Our candidates are 12 crystals of space group Pm-3m. The goal is a transverse speed of sound of 3.244 km/s, within 0.100 km/s. Each calculation uses PBEsol in Quantum ESPRESSO and covers one crystal. Here is the mean nearest-neighbour distance of each candidate, as found in earlier calculations.

```
candidate,mean nearest-neighbour distance (Å)
SrCa3O4,2.4362
Ba3MgO4,2.6677
Rb4IF3,3.1917
NaLi3I4,3.0267
RbAg3Cl4,2.8620
Na4IBr3,3.0371
KAg3Br4,2.9288
Cs3NaCl4,3.3583
SrMg3O4,2.2811
Li3AgBr4,2.7688
Mg3PbS4,2.7144
Mg3GaN,2.3056
```

Among crystals of space group Pm-3m, a larger mean nearest-neighbour distance mostly goes with a lower transverse speed of sound, according to earlier results. That helps us pick the next candidate.

First candidate: SrMg3O4. Its transverse speed of sound is 4.757 km/s.

We are above the target. So we look for a larger mean nearest-neighbour distance. Mg3PbS4, at 2.7144 Å, gives 3.188 km/s.

So the search ends here, after two runs. This is the crystal we wanted.